### GaN (wurtzite): finding the biaxial strain in the (0001) plane that gives a chosen density

At what biaxial strain in the (0001) plane does the density of GaN (wurtzite) reach 5.77 g/cm³, within 0.01 g/cm³? Calculations with PET-OMat-S in UPET answer this question. The settings open to calculation are -1.5, -0.75, 0, +0.75 and +1.5 %.

We begin at 0 %. The result is 5.91 g/cm³.
At this stage the value is too high. Because stretching a crystal usually lowers its density, the search moves to +1.5 %. The result is 5.77 g/cm³.
At +1.5 %, the value of 5.77 g/cm³ lies within the tolerance. The search ends after two runs.